The task is to find the thickness of a film with (001) faces at which the ionisation energy of MgH2 (rutile) reaches 5.663 eV, within 0.010 eV. Each run is a PBE calculation in GPAW. Calculations can be performed at 6, 9, 12 and 15 Å only.

A first calculation at 9 Å gives 5.480 eV.

The value is below the target, and the direction is not yet known. A second run is made at 6 Å, giving 5.659 eV.

With this result inside the tolerance, the workflow finishes after two runs.